We search for the isotropic strain that sets the pressure of SnO2 (rutile) to -8.3 GPa within 0.5 GPa. Each run uses PBE in the unnamed plane-wave code. Calculations are available only at +0.6, +1.2, +1.8, +2.4 and +3 %.

The first run, at +1.2 %, gives -5.8 GPa. The result to date is too high. The next step follows from the fact that compressing the lattice raises the pressure. Setting +1.8 % gives -8.2 GPa. The search is complete after two runs, as this result lies within the tolerance.